Screening crystals of the NiAs type for a target net spin moment per atom

The aim is to find, among 10 crystals of the NiAs type, one with a net spin moment per atom of 0.38 μB, within 0.06 μB. We calculate the net spin moment per atom for one candidate at a time with PBE in the unnamed code.

The mean nearest-neighbour distance of every candidate is already known from earlier calculations:

| candidate | mean nearest-neighbour distance (Å) |
|---|---|
| MnO | 2.2159 |
| CrSb | 2.7432 |
| FeSe | 2.5691 |
| TiCu | 2.4784 |
| MnAs | 2.5242 |
| NiO | 2.1037 |
| MnSb | 2.7490 |
| MnSe | 2.6750 |
| CoSn | 2.5511 |
| CoO | 2.1102 |

For crystals of the NiAs type, earlier results point to a rule: a larger mean nearest-neighbour distance usually means a larger net spin moment per atom. That guides the choice of candidates.

A first calculation for NiO gives a net spin moment per atom of 0.00 μB.

That is too low, so next comes a crystal with a larger mean nearest-neighbour distance: MnO, at 2.2159 Å. It gives 0.00 μB.

Too low. We move to a larger mean nearest-neighbour distance and try MnAs (2.5242 Å), which gives 1.45 μB.

That is too high, so next comes a crystal with a smaller mean nearest-neighbour distance: TiCu, at 2.4784 Å. It gives 0.43 μB.

This is the crystal the search was after, found after four runs.